### Finding a crystal with a given defect formation energy among point defects in crystals that contain lead

The question was which of 9 point defects in crystals that contain lead reaches a defect formation energy of 1.6 eV within 0.2 eV, and we answered it by calculating one candidate at a time with PBE in CP2K. The table below lists the outward shift of the neighbours of each candidate, as known from earlier calculations.

| candidate | crystal structure | defect | mean outward shift of neighbours (Å) |
|---|---|---|---|
| YPbPSe | P4/mmm | P-on-Se antisite, cell of 32 atoms | -0.11 |
| Ti2SnPb3O9 | Pm | Pb vacancy (site 3 of 3), cell of 29 atoms | 0.22 |
| Si4Ge6SnPb | Pm | Ge vacancy (site 6 of 6), cell of 23 atoms | -0.29 |
| Pb2SeS | P4/nmm | S-on-Se antisite, cell of 32 atoms | -0.05 |
| PbTiO3 | P4mm | O vacancy (1-fold site), cell of 29 atoms | 0.10 |
| Pb4TeSe3 | R-3m | Se-on-Te antisite, cell of 32 atoms | -0.09 |
| Ge11Pb | P3m1 | Ge vacancy (site 3 of 11), cell of 47 atoms | -0.62 |
| MgPb3Se4 | R-3m | Pb vacancy (site 2 of 2), cell of 31 atoms | 0.05 |
| Li4PbSe2I2 | P4/mmm | Pb-on-I antisite (4-fold site), cell of 36 atoms | -0.09 |

For point defects in crystals that contain lead, earlier results show a higher defect formation energy mostly where the outward shift of the neighbours is larger, so this trend guides the search. The first candidate is the Se-on-Te antisite in Pb4TeSe3, whose defect formation energy comes out as -0.3 eV. The result is under the target, so the next choice was the Pb vacancy in Ti2SnPb3O9, with its larger outward shift of the neighbours of 0.22 Å. It gives 3.9 eV. A linear estimate from the last two results points to an outward shift of the neighbours of about 0.05 Å. Among those left, the Pb vacancy in MgPb3Se4 (0.05 Å) is closest, with a result of 2.1 eV. A straight line through the last two results puts the target at an outward shift of the neighbours of about 0.00 Å. Of the remaining candidates, the S-on-Se antisite in Pb2SeS (-0.05 Å) comes nearest, and it gives 0.0 eV. Taken together, the results so far and the rule guiding the search place the wanted crystal at an outward shift of the neighbours between -0.05 Å and 0.05 Å, but none of the remaining untried candidates falls in that range. The closest result was that of the Pb vacancy in MgPb3Se4, at 2.1 eV, so the search ends here after four runs without a match.